## Crystals that contain arsenic screened by Debye temperature

The aim was to find which of 12 crystals that contain arsenic had a Debye temperature of 259.25 K, within 7.00 K. The Debye temperature was calculated with PBEsol in GPAW, one candidate at a time.

Values of the mean nearest-neighbour distance, taken from earlier calculations, were available for all candidates and are listed below.

| candidate | structure | mean nearest-neighbour distance (Å) |
|---|---|---|
| GaAl3As4 | Pmm2 | 2.46 |
| CdSiAs2 | I-42d | 2.43 |
| Al4As3P | Pmm2 | 2.42 |
| In2AsP | P3m1 | 2.57 |
| Al5SbAs4 | Imm2 | 2.48 |
| SrLiAs | P-6m2 | 2.79 |
| Zn2Si2AsP3 | C2 | 2.29 |
| Ga3In2As5 | C2 | 2.50 |
| NaLi2As | Heusler | 2.77 |
| K2NiAs2 | Cmcm | 2.71 |
| Be2SiGeAs4 | I-4 | 2.28 |
| CaAlAsO | P6_3mc | 2.08 |

In earlier results for crystals that contain arsenic, those with a larger mean nearest-neighbour distance had mostly shown a lower Debye temperature. The candidates were selected on this basis. Be2SiGeAs4 was calculated first and gave 429.83 K. This was too high, so a crystal with a larger mean nearest-neighbour distance came next: K2NiAs2, with 2.71 Å. It gave 212.03 K. A straight line through the last two results put the target at a mean nearest-neighbour distance of about 2.62 Å. Of the remaining candidates, In2AsP (2.57 Å) came nearest and gave 262.09 K. This crystal met the tolerance, and the search stopped after three runs.